Task: find the strain along [100] under uniaxial stress that gave IrCS4 (P2_1/c) a uniaxial stress of 1.90 GPa, to within 0.20 GPa. The calculations were done with PBEsol in CP2K 2026.2. Runs could be carried out only at -1.5, -0.75, +0.75 and +1.5 %, so the search was restricted to these settings.

The first run, at -0.75 %, gave -1.06 GPa. At this stage the value was too low. It is known that more stretching needs more tensile stress. The search therefore continued with +0.75 %, and the result was 0.95 GPa. A straight line through the last two runs reached the target at about +1.46 %. The nearest available setting was +1.5 %, which gave 1.92 GPa. The value was within the tolerance of the target, which ended the search.

The runs, in the order in which they were made, were as follows.

| strain (%) | uniaxial stress (GPa) |
|---|---|
| -0.75 | -1.06 |
| 0.75 | 0.95 |
| 1.5 | 1.92 |